Finding a crystal with a wanted ionisation energy among films with (100) faces

The task is to find which of 8 films with (100) faces comes to an ionisation energy of 5.8 eV, allowing 0.1 eV. The candidates are calculated with PBEsol in Quantum ESPRESSO, one at a time.

For each candidate, the band gap has been calculated before, and the values are given in the table below.

```
candidate,crystal structure,film,band gap (eV)
GaInN2(100),Pmn2_1,10.0 Å,0.826
SiGe(100),C2/m,"12.8 Å, H-capped",0.788
Zn2TeSe(100),Pmn2_1,4.1 Å,2.745
NbMnO4(100),I-4m2,3.9 Å,1.011
ScAlO3(100),C2/m,6.2 Å,4.481
KCdSb(100),P4/nmm,9.6 Å,0.416
SrCaTi2O6(100),I-42m,8.1 Å,2.489
Al2Ga3As2P3(100),Imm2,3.9 Å,1.753
```

Previous results for films with (100) faces indicate that the ionisation energy is mostly higher where the band gap is larger. This relation guided the search.

For the first candidate, SiGe(100), the calculated ionisation energy is 4.5 eV. The value is too low. The next choice is therefore Zn2TeSe(100), which has a larger band gap of 2.745 eV, and its result is 5.8 eV. This is within the tolerance of the target, so this crystal is the one that was looked for.